**Setting the volume per atom of Al2AsP (R3m) through the choice of biaxial strain in the (0001) plane**

At which biaxial strain in the (0001) plane does the volume per atom of Al2AsP (R3m) come to 20.7 Å³, within 0.1 Å³? This is determined with PBEsol in VASP. The accessible settings are limited to -3, -1.5, 0, +1.5 and +3 %.

We start at 0 %, which gives 21.7 Å³.

-3 % is chosen next because the value is too high and stretching a crystal usually gives it more volume. It gives 20.7 Å³.

The result matches the target of 20.7 Å³ within tolerance, and no further runs are needed.